Goal: a density of 6.01 g/cm³ for NbInO4 (Cmmm), within 0.01 g/cm³, by choosing the biaxial strain in the (001) plane. Method: PBEsol, run in VASP. Only the settings -1, 0, +1 and +2 % are open to us.

The search starts at 0 %, which gives 6.10 g/cm³. At this point the value is too high. A known fact helps here: stretching a crystal usually lowers its density. It points the search toward +1 %. The value for +1 % is 6.01 g/cm³. That result is close enough to the target of 6.01 g/cm³. The search stops here.